# Search of oxygen interstitials for a set value of defect formation energy

Calculations with PBE in Quantum ESPRESSO 7.5 are used to find, among 9 oxygen interstitials, one whose defect formation energy is 1.918 eV within 0.100 eV. Candidates are taken one at a time. The table below gives the maximum shift of a host atom of each candidate, taken from earlier calculations.

```
candidate,crystal structure,defect,max. shift of a host atom (Å)
NbN,WC type,"O interstitial, cell of 37 atoms",0.150
NbRu3,Cu3Au type,"O interstitial, cell of 33 atoms",0.181
ZrHfCN,R3m,"O interstitial, cell of 29 atoms",0.284
Hf2SiGeO8,I-4,"O interstitial, cell of 25 atoms",0.858
AlInO3,R32,"O interstitial, cell of 41 atoms",0.728
BaSnO3,cubic perovskite,"O interstitial, cell of 41 atoms",0.593
ScInO3,P6_3/mmc,"O interstitial, cell of 31 atoms",0.662
ZrHfO4,Pc,"O interstitial, cell of 25 atoms",0.776
Si,I4_1/amd,"O interstitial, +1% biaxial strain in the (001) plane, cell of 33 atoms",0.413
```

Previous work on oxygen interstitials shows that a larger maximum shift of a host atom usually goes with a higher defect formation energy. Within oxygen interstitials, this serves as a guide when choosing which candidate to calculate. The first candidate is the O interstitial in ScInO3, with a defect formation energy of 1.369 eV. Since the result falls short of the target, the O interstitial in AlInO3 is chosen next for its larger maximum shift of a host atom of 0.728 Å. Its value is 1.900 eV. The search therefore ends here, after two runs, with this crystal as the answer.